Here's a search for the biaxial strain in the (001) plane at which SrNi2As2 (I4/mmm) has a volume per atom of 18.299 Å³ (tolerance 0.010 Å³). All runs are PET-MAD-S 1.6, done in UPET. Runs are limited to 0, +1, +2 and +3 %, and no other settings are available.

The first run, at 0 %, gives 18.068 Å³. The current value is too low, and stretching a crystal usually gives it more volume. That makes +1 % the sensible next step. It gave 18.174 Å³. A straight line through the last two runs hits the target at about +2.2 %. The nearest setting available is +2 %, which gives 18.251 Å³. A straight-line fit to the last two runs points to about +2.6 %. The nearest setting is +3 %, with a result of 18.305 Å³. Good enough, as it's inside the tolerance, and the search ends there.